## Ta2SN (Amm2): finding the strain along [010] under uniaxial stress that gives the wanted uniaxial stress

This entry records a search over strain along [010] under uniaxial stress for Ta2SN (Amm2). The target is a uniaxial stress of 2.673 GPa, within 0.500 GPa, and each run is a PET-OMAD-S calculation in UPET 0.3.1. The available runs cover -2.4, -1.2, +1.2 and +2.4 % and nothing in between.

I start at +2.4 % and get 4.821 GPa.

With the value too high, I used what is known from physics: more stretching needs more tensile stress. That pointed me to +1.2 %, and the run gave 2.463 GPa.

This result meets the target within the tolerance, and two runs were enough.